We want the strain along [001] under uniaxial stress at which ScTaPd6 (P4/mmm) has a volume per atom of 15.208 Å³, give or take 0.010 Å³. The runs below use PBEsol in GPAW. You can't pick an arbitrary value here. Runs are possible only at 0, +1.5, +3 and +4.5 %.

The first run, at 0 %, gives 15.126 Å³.

At this point the result is too low. The physics helps here: stretching a crystal usually gives it more volume. So +3 % is the sensible next step, and it returns 15.303 Å³.

A linear estimate from the last two runs says about +1.4 %. So the next run is at +1.5 %, the nearest available, giving 15.210 Å³.

That is within the tolerance, so the search stops here.